# Tuning the mean nearest-neighbour distance of ZrHfCl8 (P2) by share of Cl replaced by Br

At which share of Cl replaced by Br does the mean nearest-neighbour distance of ZrHfCl8 (P2) reach 2.43 Å, within 0.01 Å? Calculations with PET-MAD-S 1.6+D3(BJ) in UPET answer this. Calculations can be run at 0, 37.5, 50, 87.5 and 100 % only.

A first run at 0 % yields 2.39 Å. Run one, at the limit of the range, gave too low a value, which leaves the settings on one side. Of these, 37.5 % is next and yields 2.43 Å. That is close enough to the target, so the search stops here.